Target: a mean nearest-neighbour distance of 1.9464 Å ± 0.0005 Å for NbSiC2 (P3m1), by adjusting the strain along [1-100] under uniaxial stress. Calculations: PBEsol, Quantum ESPRESSO. Runs are only possible at the settings -1.5, -0.75, 0, +0.75 and +1.5 %.

The search begins at 0 %, with a result of 1.9569 Å.

The value so far is too high. Since stretching a crystal usually moves its atoms apart, the next setting is -1.5 %, which gives 1.9466 Å.

The result lies within the tolerance, and the search ends after two runs.